We seek the biaxial strain in its plane at which MoTeSe (single layer) has a band gap of 1.17 eV (tolerance 0.02 eV). The band gap is calculated with r2SCAN, using GPAW. We may carry out runs at 0, +1.2, +2.4 and +3.6 % and at no intermediate or additional settings.

At +3.6 % the result is 0.91 eV. Since the first run was already at an end of the range and came out too low, all remaining settings lie on one side. +2.4 % is next and gives 1.06 eV. A linear estimate from the last two runs puts the target near +1.5 %. We take the closest setting, +1.2 %, and obtain 1.16 eV. The result agrees with the target of 1.17 eV within the tolerance, so no further runs are needed.

Below is a summary of every run, listed in the order in which it was done.

| strain (%) | band gap (eV) |
|---|---|
| 3.6 | 0.91 |
| 2.4 | 1.06 |
| 1.2 | 1.16 |